**Control of volume per atom in Sc2Se3 (Pnma) by biaxial strain in the (100) plane**

At which biaxial strain in the (100) plane does the volume per atom of Sc2Se3 (Pnma) reach 21.96 Å³, within 0.05 Å³? This is answered by calculations with PET-OMat-S in UPET. Runs can be carried out at -2, -1, 0, +1 and +2 %, and at no other setting.

The first run, at 0 %, gives 21.44 Å³. The value so far is too low. Since stretching a crystal usually gives it more volume, the next setting is +2 %, which gives 21.98 Å³.

This meets the target of 21.96 Å³ within the tolerance. The search is complete. By interpolation, 21.96 Å³ itself corresponds to about +1.93 %.